We have 9 crystals that contain strontium. We look for one with a density of states near the Fermi level of 0.86 states/eV per atom, within 0.02 states/eV per atom. Each candidate is calculated separately with PBE+rVV10L, using VASP 6.6.1. Structure relaxation was done earlier, with PBEsol.

The mean atomic mass of each candidate is already known. It is listed below.

| candidate | mean atomic mass (u) |
|---|---|
| SrRuSe3 (Imma) | 85 |
| Sr2ZrRuO6 (P4/mmm) | 46 |
| SrRuO3 (I4/mcm) | 47 |
| SrRuO3 (cubic perovskite) | 47 |
| SrRuS3 (Imma) | 57 |
| SrCaTa2O6 (I-42m) | 59 |
| Sr3Zr3Sn2C2 (P-4m2) | 80 |
| Sr2TiRuO6 (P4/mmm) | 42 |
| SrRuO3 (Imma) | 47 |

To choose, we look at earlier results for crystals that contain strontium. There, a higher density of states near the Fermi level mostly goes with a higher mean atomic mass.

1. For Sr2TiRuO6, the first candidate, we get 0.34 states/eV per atom.
2. The value falls short of the target. Next is Sr3Zr3Sn2C2, with a higher mean atomic mass, namely 80 u. The calculation gives 0.56 states/eV per atom.
3. We are too low. A crystal with a higher mean atomic mass should help. SrRuSe3 has 85 u and gives 0.87 states/eV per atom.

This crystal is the one we were looking for.